The question in this part is which of 10 crystals that contain oxygen has an effective electron mass of 0.310 mₑ, within 0.030 mₑ, where the effective electron mass is calculated for one candidate at a time with revPBE+D3 in SIESTA 5.4.2. Earlier calculations provide the minimum direct gap of all the candidates, and these values are collected in the following table.

| candidate | structure | minimum direct gap (eV) |
|---|---|---|
| NaInO2 | R-3m | 2.05 |
| Mg6ZnCdO8 | Cmmm | 2.01 |
| Al4GeO8 | C2/m | 3.73 |
| Na2CO3 | C2/m | 4.20 |
| Sr2CaO3 | P-3m1 | 3.61 |
| In4GeO8 | C2/m | 0.99 |
| GeSnO4 | I4_1md | 0.36 |
| Li2CO3 | P6_3/m | 5.42 |
| AlInO3 | Cm | 1.94 |
| LiO | P6_3/mmc | 2.11 |

For crystals that contain oxygen, earlier results indicate that a larger minimum direct gap usually goes together with a larger effective electron mass. This helped in deciding which candidate to try. Starting with AlInO3, the effective electron mass comes out as 0.255 mₑ. The result is too low, which points to a larger minimum direct gap. The next candidate is therefore LiO, with a minimum direct gap of 2.11 eV, and it gives 0.937 mₑ. As this is too high, a crystal with a smaller minimum direct gap was needed, so Mg6ZnCdO8 (minimum direct gap of 2.01 eV) came next and gave 0.299 mₑ. This meets the target of 0.310 mₑ within the tolerance, so the search ends with this crystal after three runs.